## Nb (bcc): mean nearest-neighbour distance controlled by thickness of a film with (110) faces

A series of PBEsol calculations with VASP 6.6.1 was used to identify the thickness of a film with (110) faces at which the mean nearest-neighbour distance of Nb (bcc) comes to 2.7875 Å, within 0.0050 Å. Calculations are available only at the following settings: 4.6, 9.2, 13.9 and 18.5 Å.

The search started at 9.2 Å with a result of 2.7435 Å. The value falls short of the target. To establish the direction of change, a second calculation was performed at 4.6 Å, yielding 2.6814 Å. Since the last step increased the deviation, we turned to the other side, at 18.5 Å, which gives 2.7900 Å. The tolerance is thus satisfied, and the search terminates after three runs.